At which biaxial strain in the (0001) plane does the volume per atom of CsPt2Se3 (R-3m) come to 30.08 Å³, within 0.02 Å³? This is answered with calculations using PBE in GPAW. The choice is limited to -0.5, 0, +0.5 and +1 %, because runs were possible only at these settings.

A first run at 0 % results in 29.96 Å³. Up to this point the value was too low. It is known that stretching a crystal usually gives it more volume, so the search moved to +0.5 % and obtained 30.09 Å³. This meets the target within the tolerance, which ended the search.